### Dependence of the minimum direct gap of VGaS4 (Cmcm) on the biaxial strain in the (001) plane

Calculations with PBEsol, performed in Quantum ESPRESSO, are used to find the biaxial strain in the (001) plane at which VGaS4 (Cmcm) has a minimum direct gap of 0.29 eV, allowing a deviation of 0.02 eV. Calculations are available only at the settings -1.6, -0.8, 0, +0.8 and +1.6 %.

The initial run is made at 0 % and gives 0.55 eV. A second point is needed, as the value is too high but one run cannot show which way to go. At -0.8 %, the result is 0.43 eV. A linear estimate from the last two results places the target near -1.73 %. The closest setting that can be used is -1.6 %, and it yields 0.30 eV. That result is within the tolerance, and the search is complete after three runs.